At what pressure does the maximum zone-centre phonon frequency without LO shift of Si (Ia-3) come to 553.3 cm⁻¹, within 0.5 cm⁻¹? This is settled by calculations with EDIP in LAMMPS. No settings other than 0, 1.5, 3 and 4.5 GPa were accessible to the calculations.

The initial run at 0 GPa yields 556.8 cm⁻¹.

The first run, at the extreme end of the available settings, gives a value above the target, so only the settings on one side remain. The next is 1.5 GPa, which gives 553.4 cm⁻¹. With this value inside the tolerance, no further runs are needed.